You wanted to know what biaxial strain in the (0001) plane brings the band gap of ScInO3 (R-3) to 2.95 eV, give or take 0.01 eV. I ran LDA calculations in Quantum ESPRESSO 7.5 to find out. I should mention that the crystal structures were relaxed beforehand with PBEsol, not with the method used here. Bear in mind that the only settings available for runs are -1, -0.5, 0, +0.5 and +1 %.

To begin with I did a run at 0 % and got 2.92 eV.

Since the result is below the target and one run says nothing about the direction, I ran a second calculation at +1 %, which came to 2.85 eV.

A straight line through the last two runs reaches the target at about -0.43 %. The nearest available setting is -0.5 %, which gave 2.95 eV.

That falls within the tolerance, so no further runs were needed.